The task is to find which of 9 crystals of space group Pmm2 that contain tungsten has a mean nearest-neighbour distance of 2.723 Å, within 0.020 Å. For this, the mean nearest-neighbour distance of one candidate after another is calculated with PBEsol, using GPAW 26.7.0.

The following table lists the mean atomic mass of each candidate, which is already known.

| candidate | mean atomic mass (u) |
|---|---|
| PtIrW2 | 189 |
| Zr5W3Si6Ge2 | 83 |
| CuIrWMo | 134 |
| Hf5W3Si6Ge2 | 110 |
| TiCu6W | 77 |
| PtIr5W6 | 188 |
| CrW2MoO12 | 44 |
| Ti5W3Si6Ge2 | 69 |
| TaWCN | 98 |

The choice of candidates can be guided by earlier results for crystals of space group Pmm2 that contain tungsten. In those, the mean nearest-neighbour distance was mostly larger when the mean atomic mass was higher. The search is started with Zr5W3Si6Ge2. Its mean nearest-neighbour distance comes out as 2.627 Å. This result is too low, so a crystal with a higher mean atomic mass is chosen next: TaWCN, whose mean atomic mass is 98 u. It gives 2.201 Å. The rule of thumb does not hold for TaWCN: its result has moved away from the target. Other factors besides mean atomic mass must play a part, and the search is continued. A higher mean atomic mass should bring the value up, so PtIr5W6 is chosen, with 188 u. Its result is 2.708 Å. The target, 2.723 Å, is met within the tolerance, so the search ends with this crystal after three runs.